The task was to find the thickness of a hydrogen-capped film with (110) faces at which the electron affinity of SiC (zinc blende) reached 3.16 eV, within 0.04 eV. This was answered with calculations using PBEsol in SIESTA. The calculations started from crystal structures that had been relaxed with r2SCAN. The available settings were 6.2, 9.2, 12.3 and 15.4 Å, and no runs were made at other values.

A first run was made at 15.4 Å. It gave 3.49 eV.

The first result, obtained at the end of the available range, was too high. Only one direction was left to search, and 9.2 Å was tried next. It gave 3.15 eV.

That result was close enough to 3.16 eV, so the search stopped after two runs.